Which biaxial strain in the (001) plane gives NbWMo2 (Pm) an in-plane stress of −6.09 GPa, within 1.00 GPa? Runs with PBE in VASP settle it. Runs are possible only at the following settings: -3, -1.5, +1.5 and +3 %.

The search starts at −3 %, with a result of −11.83 GPa. So far the result is too low. Because more stretching needs more tensile stress, the search moves to −1.5 %, which gives −5.69 GPa. The result lies within the tolerance, so no further run is needed. By interpolation, −6.09 GPa itself corresponds to about −1.60 %.